The question is at which strain along [110] under uniaxial stress the volume per atom of HgZnTe2 (P-4m2) comes to 31.354 Å³, within 0.007 Å³. It is settled by PET-OMat-S+D3(BJ) calculations run in UPET. The settings open to us are limited to -2.25, -1.5, -0.75 and 0 %.

Run one is at 0 % and gives 31.502 Å³. Stretching a crystal usually gives it more volume. With the current value too high, that points to -1.5 %, which gives 31.407 Å³. A straight line through the last two runs reaches the target at about -2.34 %. The nearest available setting is -2.25 %, which gives 31.355 Å³. This is within the tolerance, so the search ends.